## Finding the pressure that gives CdF2 (fluorite) a chosen lattice parameter a

The aim is a lattice parameter a of 5.357 Å for CdF2 (fluorite), within 0.007 Å, and the setting to vary is the pressure. Each run is a PBEsol calculation in Quantum ESPRESSO 7.5. Keep in mind that the only settings I am able to compute are 0, 2.5, 5 and 10 GPa.

My first calculation is at 0 GPa. It gives 5.393 Å. The current result is too high. I use the fact that pressure usually shortens the lattice parameters, so 2.5 GPa is the natural next step. It gives 5.354 Å. The result lies within the tolerance of the target, so I am done after two runs. For exactly 5.357 Å, interpolation between the runs gives about 2.31 GPa.